How the pressure controls the volume per atom of Na2Te (antifluorite)

The target is a volume per atom of 31.6 Å³ for Na2Te (antifluorite), with a tolerance of 0.6 Å³. The setting to be varied is the pressure. All runs use PET-OMat-S in UPET 0.3.1. Runs are possible at 0, 2, 4 and 6 GPa, and at no other setting.

A first calculation at 4 GPa yields 28.3 Å³. So far the result is too low. It is known that pressure lowers the volume per atom. The search therefore moves to 0 GPa. The value there is 32.9 Å³.

Drawing a straight line through the last two points, we expect the target near 1.1 GPa. The run at 2 GPa, the nearest setting, gives 30.1 Å³. No available setting meets the target. The results for 0 GPa and 2 GPa enclose 31.6 Å³, yet both fall outside the tolerance. Of these, 0 GPa comes nearest, with 32.9 Å³. Linear interpolation places the target at about 0.9 GPa.

The runs described so far are gathered in the table below, in their original order.

```
pressure (GPa)  volume per atom (Å³)
4                               28.3
0                               32.9
2                               30.1
```